Finding the strain along [010] under uniaxial stress that gives SiGe6Pb (Amm2) a desired uniaxial stress

We next determine the strain along [010] under uniaxial stress that gives SiGe6Pb (Amm2) a uniaxial stress of -0.9 GPa, within 0.2 GPa, through a series of PBEsol calculations in SIESTA. Runs are available at -1.6, -0.8, +0.8 and +1.6 % and at no other settings.

The first run, at +0.8 %, gives 0.7 GPa. The value so far is too high. Since more stretching needs more tensile stress, the next run moved to -0.8 %, which gave -0.8 GPa. This is close enough to -0.9 GPa to satisfy the tolerance, and the search stops at this point.